# Cr2AlC (P6_3/mmc) and biaxial strain in the (10-10) plane: a step-by-step search for a wanted density of states near the Fermi level

Our question is at what biaxial strain in the (10-10) plane the density of states near the Fermi level of Cr2AlC (P6_3/mmc) reaches 0.80 states/eV per atom, allowing a tolerance of 0.01 states/eV per atom. To answer it, we run calculations with vdW-DF-cx in VASP 6.6.1. Only -2, -1, 0, +1 and +2 % are available as settings for the runs, and any answer must be chosen from among them.

We begin with a first run at 0 %, which gives 0.82 states/eV per atom.

The value is above the target. Since one run does not show the direction, we try -1 % next and get 0.79 states/eV per atom. That result is close enough to the target, 0.80 states/eV per atom, and the search ends after two runs.